### Screening crystals that contain selenium by effective electron mass

This exercise looks for an effective electron mass of 0.122 mₑ, within 0.009 mₑ, among 12 crystals that contain selenium. Candidates are run one after the other with TASK in GPAW. Before the calculations, each structure was relaxed using PBEsol. The following table gives the minimum direct gap of the candidates, taken from earlier calculations.

```
candidate	structure	minimum direct gap (eV)
Cd2Hg2SeS3	P3m1	0.897
Mg2HgTe2Se	I-4m2	2.007
Cd6TeSe3S2	P31m	2.259
MgCdSeS	P3m1	3.349
BeSe	zinc blende	6.410
Na2Se	antifluorite	4.609
Be2Cd2TeSe3	P3m1	2.521
Zn2Cd2SeS3	P3m1	2.732
Zn6Te5Se	P3m1	2.023
Zn2HgTe2Se	I-4m2	1.322
Cd6SeS5	P3m1	2.233
Cd2HgTe2Se	I-4m2	1.055
```

Within crystals that contain selenium, earlier results show that the effective electron mass is mostly larger when the minimum direct gap is larger. Candidates are chosen with this in mind.

The search begins with Cd6SeS5, which gives 0.202 mₑ. The value is too high. Cd2Hg2SeS3, with a smaller minimum direct gap of 0.897 eV, comes next and gives 0.118 mₑ. The result matches the target of 0.122 mₑ, so this is the crystal sought. The search ends after two runs.